Using GPAW with PBE, we search for the biaxial strain in the (0001) plane at which Hf3CN2 (P-3m1) reaches a mean nearest-neighbour distance of 2.275 Å, within 0.001 Å. Calculations are available only at the following settings: -1.6, -0.8, 0, +0.8 and +1.6 %.

The first run, at -0.8 %, gives 2.268 Å. The value so far is too low. Since stretching a crystal usually moves its atoms apart, the next setting should lie on the side this indicates, so we try 0 %. It gives 2.276 Å. The result lies within the tolerance, so no further runs are needed.